**Selenium-doped crystals with a chosen change in volume per atom**

Target: a change in volume per atom of −1.602 %, within 0.100 %. Candidates: 14 selenium-doped crystals. Method: Stillinger-Weber in LAMMPS, one calculation at a time.

The table lists the distance to the site's neighbours of each candidate. The values come from earlier calculations.

| candidate | crystal structure | defect | mean distance to neighbours (Å) |
|---|---|---|---|
| ZnCdHgS3 | Cm | Se-doped, cell of 36 atoms | 2.57 |
| Cd2HgTe3 | P3m1 | Se-doped, cell of 24 atoms | 2.67 |
| Hg2TeS | R3m | Se-doped, cell of 28 atoms | 2.62 |
| CdZnS2 | P3m1 | Se-doped, cell of 36 atoms | 2.50 |
| Zn3CdTeS3 | P3m1 | Se-doped, cell of 32 atoms | 2.46 |
| Zn5TeS4 | R3m | Se-doped, cell of 30 atoms | 2.46 |
| Zn2CdHgS4 | R3m | Se-doped, cell of 32 atoms | 2.52 |
| ZnHgS2 | P3m1 | Se-doped, cell of 36 atoms | 2.53 |
| HgCdTe2 | P-4m2 | Se-doped, cell of 32 atoms | 2.66 |
| ZnS | zinc blende | Se-doped, cell of 32 atoms | 2.43 |
| CdS | P6_3mc | Se-doped, cell of 48 atoms | 2.59 |
| Zn2TeS | R3m | Se-doped, cell of 28 atoms | 2.51 |
| Cd2Hg4Te3S3 | P3m1 | Se-doped, cell of 36 atoms | 2.65 |
| ZnCd3Te4 | P-43m | Se-doped, cell of 32 atoms | 2.62 |

Among selenium-doped crystals, earlier results link the two properties. When the distance to the site's neighbours is larger, the change in volume per atom is mostly smaller. The choice follows this. Se-doped ZnHgS2 is calculated first. It gives 0.686 %. The last result is too high. So a crystal with a larger distance to the site's neighbours is next: Se-doped Cd2HgTe3, with 2.67 Å. It gives −1.615 %. The tolerance is met, so this is the crystal we wanted.